It is to be determined at which biaxial strain in the (001) plane the mean nearest-neighbour distance of Al3Pt5 (Pbam) reaches 2.632 Å, within 0.003 Å. This is answered by calculations with MEAM in LAMMPS. Only the settings -2.4, -1.2, 0, +1.2 and +2.4 % are available for runs.

At 0 %, a value of 2.601 Å is obtained in the first run.
Because stretching a crystal usually moves its atoms apart and the current value is too low, +1.2 % is chosen for the next run. It yields 2.619 Å.
The last two runs are joined by a straight line, which meets the target at roughly +2.1 %. A run at +2.4 %, the nearest available setting, yields 2.631 Å.
This is within the tolerance around the target of 2.632 Å, and the search is ended after three runs.